Finding the right share of Ge replaced by Sn for a chosen density in SiGe (Pm)

At which share of Ge replaced by Sn does the density of SiGe (Pm) reach 3.818 g/cm³, within 0.030 g/cm³? Calculations with PBEsol in CP2K 2026.2 can answer this. Runs were possible at a fixed set of settings only. These were 0, 25, 50, 75 and 100 %.

The first run is at 25 %. It gives 3.993 g/cm³.

The result is above the target. We need a second point to learn the direction. At 0 %, we get 3.816 g/cm³.

That meets the target of 3.818 g/cm³, so the search is over.